To find the strain along [110] under uniaxial stress at which Sr2TiNbO6 (Fm-3m) has a volume per atom of 12.416 Å³ within 0.004 Å³, runs at several settings are calculated with PBEsol in Quantum ESPRESSO. Calculations are available only at 0, +0.5, +1 and +1.5 %.

Starting at 0 %, the result is 12.389 Å³. So far the value is too low. It is known that stretching a crystal usually gives it more volume, and this points to +1 % as the next setting. The calculation there gives 12.445 Å³. By a linear estimate from the last two runs, the target lies at about +0.48 %. The closest setting that can be used is +0.5 %, and it gives 12.417 Å³. That is close enough to the target of 12.416 Å³, and the search stops here.